Strain along [111] under uniaxial stress required for a target density in HgTe (zinc blende)

The question is which strain along [111] under uniaxial stress brings the density of HgTe (zinc blende) to 7.87 g/cm³, with a tolerance of 0.01 g/cm³. It is answered with PBEsol calculations in the unnamed plane-wave code. Results can be obtained for -1, 0, +1 and +2 %, and for no setting in between or beyond.

The initial run is at 0 %. It gives 7.90 g/cm³. The next run uses +1 % and gives 7.87 g/cm³. It was chosen because the value so far is too high and stretching a crystal usually lowers its density. The value falls inside the tolerance, which ends the search.